The mean nearest-neighbour distance of EuPbS2 (R-3m) should come to 2.941 Å, within 0.002 Å. The biaxial strain in the (0001) plane that achieves this is sought with PBE in VASP 6.6.1. At -4.5, -3, -1.5 and 0 % a run is possible, and at no other setting.

Starting at 0 % yields 2.957 Å. The value so far is too high. Since stretching a crystal usually moves its atoms apart, the next setting is -3 %. It gives 2.926 Å. A straight line through the last two runs reaches the target near -1.5 %. The nearest available setting is -1.5 %, which gives 2.941 Å. With 2.941 Å, the run at -1.5 % meets the target. This took three runs in all.